Our goal here: a strain normal to the plane of -1.85 % for AlAgS2 (P3m1), within 0.20 %, by choosing the right biaxial strain in the (0001) plane. All runs are done with PBEsol in the unnamed plane-wave code. The available settings are -3, -1.5, +1.5 and +3 %. Nothing in between can be computed.

The first run, at -1.5 %, gives 0.88 %.

The result so far is too high. Since a crystal that is stretched in a plane usually gets thinner across it, the next run uses +3 %, which gives -1.82 %.

That falls within the tolerance, so the search is finished.